Finding the share of Ti replaced by Hf that gives TiC (rock salt) a chosen volume per atom

At which share of Ti replaced by Hf does the volume per atom of TiC (rock salt) reach 10.7 Å³, within 0.1 Å³? Calculations with PBEsol in VASP answer this. Runs can be made at 0, 33.3, 66.7 and 100 % only.

The first run is made at 0 %. The result is 9.9 Å³. A result that is too low at an extreme setting leaves settings on one side only. The search therefore continued with 66.7 %. This run gave 11.5 Å³. By a linear estimate, the target lies at about 33 %. The run is made at 33.3 %, the nearest possible setting. It yields 10.7 Å³. The value is within the tolerance of the target, so the search stopped.